# LiNbO3 (R-3): reaching a set band gap by adjusting thickness of a film with (10-11) faces

The question for LiNbO3 (R-3) is at which thickness of a film with (10-11) faces its band gap reaches 5.52 eV, within 0.02 eV. I am answering it with HSE06@PBE calculations in GPAW 26.7.0. Before these calculations, the structures had been relaxed with PBE. Runs are possible only at 4.3, 8.7, 13 and 17.3 Å, so the answer has to come from these settings.

I started at 13 Å, which gives 5.57 eV.

This is too high. One run does not tell me which direction to go, so I made a second run at 17.3 Å, which gives 5.60 eV.

The last step went the wrong way. The next run, at 4.3 Å on the opposite side, gives 5.05 eV.

The runs at 4.3 Å and 13 Å lie on either side of the target. At 8.7 Å, between the two, I get 5.53 eV.

With that, the target of 5.52 eV is met within the tolerance, after four runs in total.